Identification of a crystal of prescribed net spin moment per atom among crystals of space group P4/mmm

Among 9 crystals of space group P4/mmm, the one with a net spin moment per atom of 0.36 μB, within 0.07 μB, was sought. The net spin moment per atom was calculated for one candidate at a time with WC in Quantum ESPRESSO. Prior to these calculations, the structures were relaxed with PBE.

The candidates are listed below together with their density of states near the Fermi level, as determined in earlier calculations.

| candidate | DOS within 0.2 eV of the Fermi level (states/eV per atom) |
|---|---|
| Al2CoNi | 0.517 |
| Fe5Co4Ni | 0.873 |
| FePt | 0.678 |
| NiPt | 1.501 |
| Ca2NbFeO6 | 0.278 |
| Ba2TaFeO6 | 0.223 |
| Fe2CoPd | 0.681 |
| MnFeNi6 | 0.724 |
| La2AlCoO6 | 0.350 |

For crystals of space group P4/mmm, earlier results indicate that the net spin moment per atom is mostly larger where the density of states near the Fermi level is higher. This was taken into account when the candidates were chosen.

First, MnFeNi6 was calculated, yielding a net spin moment per atom of 1.26 μB. As the value exceeded the target, Ca2NbFeO6, whose density of states near the Fermi level is lower at 0.278 states/eV per atom, was calculated next and gave 0.36 μB. This crystal is thus the one that was looked for, and no further candidates were calculated.